Locating the biaxial strain in the (0001) plane at which BN (P-6m2) reaches a set minimum optical phonon frequency

For BN (P-6m2), which biaxial strain in the (0001) plane brings the minimum optical phonon frequency to 52.45 cm⁻¹, within 0.50 cm⁻¹? Each trial is a rev-vdW-DF2 calculation in VASP. The available settings are 0, +1, +2 and +3 %. There are no runs at any other setting.

Starting point: 0 %, which gives 48.80 cm⁻¹. We started at one end of the settings and landed too low. So the search continues on the only side left, with +1 %, giving 52.12 cm⁻¹. This lies within the tolerance of the target, and the search is done.